Which of 9 films that contain chlorine has an electron affinity of 3.67 eV, within 0.10 eV? The electron affinity was calculated for one candidate at a time with r2SCAN in GPAW 26.7.0. Earlier calculations provide the band gap for every candidate, as given in the following table.

| candidate | crystal structure | film | band gap (eV) |
|---|---|---|---|
| Ba2PCl(11-20) | R-3m | 9.2 Å | 1.491 |
| CaBrCl(110) | P2/m | 10.6 Å | 5.151 |
| YClO(100) | P4/nmm | 7.7 Å | 5.211 |
| Rb2PdCl6(111) | Fm-3m | 22.8 Å | 1.518 |
| Na3BrCl2(110) | I4/mmm | 11.4 Å | 5.534 |
| LiCl(110) | rock salt | 9.0 Å | 5.742 |
| SrCaPCl(110) | P4/mmm | 15.2 Å | 0.960 |
| Cd2PCl(11-20) | R3m | 4.3 Å | 2.244 |
| CsCl(110) | CsCl type | 8.4 Å | 5.072 |

For films that contain chlorine, earlier results indicate that the electron affinity is mostly smaller where the band gap is larger. The choice of candidates follows this tendency.

A first calculation on Na3BrCl2(110) yields 1.31 eV. As the result falls short of the target, the search moves to a smaller band gap. The next candidate, Cd2PCl(11-20) (2.244 eV), yields 3.61 eV. This is the crystal that was looked for, and the search concludes after two runs.